This study identifies, by calculation, the share of Ge replaced by Si required for the mean nearest-neighbour distance of GeSnO4 (Cmmm) to equal 1.8313 Å within 0.0040 Å. All runs use r2SCAN+rVV10 as implemented in the unnamed code. The search is restricted to the discrete settings 0, 25, 50, 75 and 100 %.

Starting at 50 %, we obtain 1.8546 Å.
This exceeds the target, and a single run does not indicate the direction of change, so a second run is performed at 75 %, giving 1.8417 Å.
A straight line through the last two runs reaches the target at approximately 95 %. The nearest available setting, 100 %, gives 1.8296 Å.
The search is complete: 100 % gives 1.8296 Å, meeting the target after three runs.

All calculations are summarised in the following table, in chronological order.

| share replaced (%) | mean nearest-neighbour distance (Å) |
|---|---|
| 50 | 1.8546 |
| 75 | 1.8417 |
| 100 | 1.8296 |